Question: which of these 11 crystals that contain silicon reaches a bulk modulus of 218 GPa, within 6 GPa? We answer it with PBEsol in the unnamed code, one candidate per run. Earlier calculations provide one more number per candidate, the volume per atom. See the table.

```
candidate	structure	volume per atom (Å³)
TiSiO4	F-43m	20.54
Si3Ge3N8	Cc	11.48
Si6GeSn5N16	P1	13.02
LaPt2Si2	I4/mmm	17.91
Ti3WSi4	Pmm2	14.49
TiTaV2Si4	Pmm2	13.98
SiGe2Pb3	P3m1	30.96
Ti3TaSi2Ge2	Pmmm	15.18
Si2GeSn3N8	Cm	11.00
ZnSiSb2	I-42d	27.05
Ti3NbSi2Ge2	Pmmm	15.19
```

For crystals that contain silicon, earlier results show that a larger volume per atom mostly goes with a lower bulk modulus. We use this to pick the next candidate.

The first candidate is Si6GeSn5N16. The calculation gives 148 GPa. This falls short. We try Si2GeSn3N8, with a smaller volume per atom of 11.00 Å³. It gives 215 GPa. The search ends here, after two runs. This is the crystal we looked for.